At which biaxial strain in the (0001) plane does the density of Pt3Ru5 (P-6m2) come to 15.68 g/cm³, within 0.04 g/cm³? This is determined with r2SCAN in VASP. Calculations are available for -2, -1, 0, +1 and +2 % only.

Starting at 0 %, a value of 15.87 g/cm³ is obtained. It is known that stretching a crystal usually lowers its density. As the current value is too high, +1 % is run next and gives 15.68 g/cm³. The target of 15.68 g/cm³ is met within the tolerance, and the search is stopped.